The minimum direct gap of Cd4TeSe2S (Pm) as a function of biaxial strain in the (010) plane

We ask at which biaxial strain in the (010) plane the minimum direct gap of Cd4TeSe2S (Pm) reaches 0.39 eV, within 0.01 eV, and answer with PBE+D3 calculations in CP2K 2026.2. Before these calculations, we relax the crystal structures with PBEsol. Runs are available at 0, +0.75, +1.5 and +2.25 % and at no other setting.

A first calculation at +2.25 % gives 0.22 eV.
The opening run at the edge of the range returns a value below the target. That leaves settings on one side only, and +1.5 % comes next, with a result of 0.31 eV.
The linear estimate from the last two runs points to about +0.83 %, so we run at +0.75 %, the closest available setting. It yields 0.39 eV.
The run at +0.75 % gives 0.39 eV, which meets the target of 0.39 eV. The search takes three runs.